**Mean nearest-neighbour distance of W2SeO9 (P4/mmm) tuned by pressure**

The question was at which pressure the mean nearest-neighbour distance of W2SeO9 (P4/mmm) came to 1.885 Å, within 0.001 Å. This was answered by PBE calculations in VASP. Settings available for the runs: 0, 1.5, 3 and 4.5 GPa. Nothing in between could be run.

Run 1 was made at 0 GPa and gave 1.891 Å.

Result too high. Because pressure usually brings the atoms closer together, the search moved to 1.5 GPa, which returned 1.885 Å. That met the target within the tolerance. The search was closed after two runs.